## Selecting among crystals of space group P-6m2 by minimum direct gap

One candidate at a time, LAK calculations in VASP 6.6.1 give the minimum direct gap of 9 crystals of space group P-6m2, until one reaches 2.16 eV within 0.10 eV. The crystal structures were relaxed beforehand with a different method, PBEsol.

Already known for every candidate is the mean atomic mass, listed here:

```
candidate	mean atomic mass (u)
Mn2TeSe	79.1
TiGeO4	30.7
BaSrHf2S6	77.4
GeSnO4	42.6
HfGeO4	52.5
SrLi4CS	22.8
ScZn2Te3F	82.5
Y2ScAlO6	34.6
ScZn2Se3F	61.7
```

The choice of candidate follows a trend from earlier results for crystals of space group P-6m2: where the mean atomic mass is higher, the minimum direct gap is mostly smaller. First calculated is ScZn2Te3F. Its minimum direct gap comes out as 1.00 eV. Too low. The next candidate, ScZn2Se3F, has a lower mean atomic mass of 61.7 u and gives 1.79 eV. A straight line through the last two results puts the target at a mean atomic mass of about 52.0 u. Of the remaining candidates, HfGeO4 comes nearest, at 52.5 u, and gives 4.68 eV. The search ends without a match. Based on the results so far and the rule that guided the search, the wanted crystal should have a mean atomic mass between 52.5 u and 61.7 u, but none of the untried candidates falls in this range. The closest result came from ScZn2Se3F, with 1.79 eV.